# Finding the wanted maximum zone-centre phonon frequency without LO shift among crystals of space group P-6m2 that contain sulfur

The task is to find, among 11 crystals of space group P-6m2 that contain sulfur, a crystal with a maximum zone-centre phonon frequency without LO shift of 256.8 cm⁻¹, to within 20.0 cm⁻¹. Each candidate is calculated separately with PET-OMat-S in UPET. The following table gives the mean nearest-neighbour distance of the candidates, taken from earlier calculations.

| candidate | mean nearest-neighbour distance (Å) |
|---|---|
| Sc2BeP2S | 2.31 |
| Y2ZnSnS6 | 2.50 |
| Pb4Se3S | 2.99 |
| Y2MgTiS6 | 2.51 |
| La2BeSb2S | 2.72 |
| Ta3GeS4O | 2.34 |
| BaLa3Sb3S | 3.06 |
| CsLi2CuS2 | 2.90 |
| Nb2SeS | 2.56 |
| CdPb4S5 | 2.83 |
| Ti6SeS5 | 2.49 |

Among crystals of space group P-6m2 that contain sulfur, a larger mean nearest-neighbour distance has mostly gone with a lower maximum zone-centre phonon frequency without LO shift in earlier results. The search uses this to choose candidates.

The search begins with Nb2SeS, which gives 303.6 cm⁻¹. This is too high, so the next candidate has a larger mean nearest-neighbour distance: La2BeSb2S, with 2.72 Å. It gives 739.7 cm⁻¹. La2BeSb2S does not follow the rule of thumb: its result lies further from the target. Other factors besides the mean nearest-neighbour distance matter, so we continue. We need a lower value and therefore a larger mean nearest-neighbour distance. The next candidate, BaLa3Sb3S (3.06 Å), yields 251.3 cm⁻¹. This crystal meets the target of 256.8 cm⁻¹, and the search stops here.